Calculations with r2SCAN, run in GPAW, are used to find the biaxial strain in the (0001) plane that gives WMoSe4 (P-6m2) a minimum direct gap of 1.248 eV within 0.020 eV. The crystal structures had been relaxed beforehand with a different method, rev-vdW-DF2. The runs are restricted to the settings -2, -1, 0, +1 and +2 %. Intermediate values cannot be computed.

At 0 %, the first calculation yields 1.361 eV.

The value is too high, but a single run does not indicate the direction. A second run at +2 % gives 1.169 eV.

The last two runs, joined by a straight line, point to about +1.2 %. At +1 %, the nearest setting available, the result is 1.262 eV.

The target is reached at +1 %, where the value is 1.262 eV.